Question: at which strain along [001] under uniaxial stress does the volume per atom of MgCu4Sn (F-43m) reach 14.82 Å³, within 0.01 Å³? Calculations with MACE-MPA-0 in MACE are used to answer it. Only the following settings can be checked: -2.25, -1.5, -0.75 and 0 %.

The first run, at 0 %, gives 14.91 Å³.

At this stage the value is too high. Given that stretching a crystal usually gives it more volume, -1.5 % is the setting to try. It returns 14.85 Å³.

On a linear estimate the target lies at about -2.25 %. Running at the nearest available setting, -2.25 %, yields 14.82 Å³.

This lies within tolerance of the target of 14.82 Å³, and the search ends after three runs.